### Matching a desired mean nearest-neighbour distance within crystals that contain tantalum

A crystal with a mean nearest-neighbour distance of 1.9862 Å, within 0.0300 Å, is sought among 12 crystals that contain tantalum. One candidate at a time is calculated with SCAN in VASP 6.6.1.

The mean atomic mass of each candidate is already known and is listed below.

| candidate | structure | mean atomic mass (u) |
|---|---|---|
| TaW | CsCl type | 182.4 |
| TaN | rock salt | 97.5 |
| TaP2 | P6/mmm | 81.0 |
| TaCdO3 | cubic perovskite | 68.3 |
| TaSiC2 | P3m1 | 58.3 |
| Sr2TaBiO6 | C2/m | 66.1 |
| TaRh | P4/nmm | 141.9 |
| Ta2Co | antifluorite | 140.3 |
| TaSi2 | P6_422 | 79.0 |
| TaNb | P4/mmm | 136.9 |
| TaNbC2 | P-6 | 74.5 |
| TaW4 | R-3m | 183.3 |

We rely on a trend found in earlier results for crystals that contain tantalum. A higher mean atomic mass there mostly comes with a larger mean nearest-neighbour distance. This trend informs which candidate to try.

Starting with TaSi2, the result is 2.5564 Å. Too high a result calls for a lower mean atomic mass. The candidate TaSiC2, at 58.3 u, gives 1.9554 Å. From a straight line through the last two results, the target lies at a mean atomic mass of about 59.4 u. The next candidate is Sr2TaBiO6, with 66.1 u. Its result is 2.1261 Å. The search ended without a match after three runs. Based on the results so far and the search rule, the sought crystal should have a mean atomic mass between 58.3 u and 66.1 u. None of the untried candidates falls in this range. The closest result was that of TaSiC2, with 1.9554 Å.